Among 11 crystals that contain indium, one with a Young's modulus of 47.8 GPa (tolerance 4.0 GPa) is sought. The Young's modulus is calculated candidate by candidate using PBE+D4 in CP2K 2026.2.

For reference, the table below lists the volume per atom of every candidate from previous calculations.

| candidate | structure | volume per atom (Å³) |
|---|---|---|
| In3SbP2 | P3m1 | 28.76 |
| Al2InAs3 | P3m1 | 24.68 |
| In4SbAsP2 | P-4m2 | 28.76 |
| In2PN | Pmc2_1 | 20.39 |
| InAs | Immm | 23.03 |
| InN | zinc blende | 15.93 |
| GaInN2 | P3m1 | 13.69 |
| AlInSbAs | Pmm2 | 28.74 |
| InBi | Pmmn | 29.68 |
| In4TeSe2S | P3m1 | 30.22 |
| BaInIO2 | Cmcm | 26.06 |

In earlier results for crystals that contain indium, those with a larger volume per atom have mostly had a lower Young's modulus. This trend, which holds for crystals that contain indium, is used to guide the choice. First, Al2InAs3 is calculated: 89.0 GPa. As the result is too high, the search moves to a larger volume per atom, choosing In4TeSe2S (30.22 Å³). This gives 37.6 GPa. This is too low, so a crystal with a smaller volume per atom is tried next: In3SbP2, whose volume per atom is 28.76 Å³. It gives 63.5 GPa. A linear estimate from the last two results points to a volume per atom of roughly 29.65 Å³. The closest remaining candidate is InBi, at 29.68 Å³, which gives 49.3 GPa. This crystal is therefore the one that was looked for, and no further candidates need checking.